Which of 11 crystals that contain tantalum has a mean nearest-neighbour distance of 2.7082 Å, within 0.0300 Å? We calculate the mean nearest-neighbour distance for one candidate at a time with PBEsol in the unnamed plane-wave code. For all candidates, the mean atomic mass is known in advance:

| candidate | structure | mean atomic mass (u) |
|---|---|---|
| TaAl2 | P6_222 | 78.3 |
| Sc2TaNbRu4 | P4/nmm | 96.0 |
| TiTaAlW | F-43m | 109.9 |
| Ta2Al3Pt | P6_3/mmc | 106.3 |
| TiTaO4 | P-4m2 | 48.8 |
| Ta8Nb2Si5 | C2/m | 118.3 |
| Ta3WSi8 | C2 | 79.3 |
| KTaO2 | P6_3/mmc | 63.0 |
| TaHO3 | R-3c | 46.0 |
| HfTaMoC3 | Imm2 | 81.9 |
| Ta2BP | R-3m | 100.9 |

Earlier results for crystals that contain tantalum show that those with a higher mean atomic mass mostly have a larger mean nearest-neighbour distance. This guides the choice.

The search begins with Ta3WSi8, which gives 2.5420 Å. The result is below the target. Next is Sc2TaNbRu4, whose mean atomic mass is higher, at 96.0 u. It gives 2.7202 Å. This is the crystal the search looked for.